## Adjusting share of S replaced by Se to set the gap between filled and empty levels of AlAgS2 (P3m1)

Objective: find the share of S replaced by Se at which the gap between filled and empty levels of AlAgS2 (P3m1) reaches 2.33 eV within 0.03 eV. Each run is an r2SCAN+rVV10 calculation in the unnamed code. Runs are available only at the following settings: 0, 5.56, 12.5 and 25 %.

Run 1, at 25 %: 1.72 eV. The initial run, at the outermost available setting, gave a value that is too low. One side of the range is left. 5.56 % is tried next and yields 2.24 eV. The last two results, joined by a straight line, put the target near 2.2 %. The run is made at 0 %, the closest available setting, and gives 2.32 eV. At 0 %, with 2.32 eV, the condition is fulfilled, and the search ends after three runs.